The search looks among 11 crystals of space group P2 for one with a shear modulus of 47.8 GPa, to within 0.9 GPa. Candidates are calculated one after the other with SevenNet-0 in SevenNet 0.13.0. For each candidate, the volume per atom is already known from earlier calculations:

```
candidate,volume per atom (Å³)
YScNb2O8,12.673
ZrHfGe2O8,12.621
SnCO4,11.271
GeCO4,10.585
ZrHfTiGeO8,12.923
WMoSi4,13.603
YScTaNbO8,12.653
Zr2HfSi3O12,16.468
Na6BiSbO8,13.227
AlCuW2O8,10.904
SiCO4,9.923
```

In earlier results for crystals of space group P2, volume per atom and shear modulus have mostly moved in opposite directions, a larger volume per atom going with a lower shear modulus. This helps decide which candidate to try.

The search starts with Na6BiSbO8, whose shear modulus comes out as 36.7 GPa.

The value falls short of the target. Next is SnCO4, which has a smaller volume per atom (11.271 Å³), and it gives 25.8 GPa.

The result for SnCO4 does not follow the rule of thumb and lies further from the target. Other factors besides the volume per atom play a part, and the search goes on. Since the value is too low, the search turns to a smaller volume per atom, choosing SiCO4 (9.923 Å³). It gives 67.0 GPa.

A linear estimate places the target at a volume per atom of about 10.551 Å³. The nearest candidate still available is GeCO4, with 10.585 Å³, and its result is 46.9 GPa.

Since the value is within the tolerance, this crystal is the answer, and no further crystals need to be checked.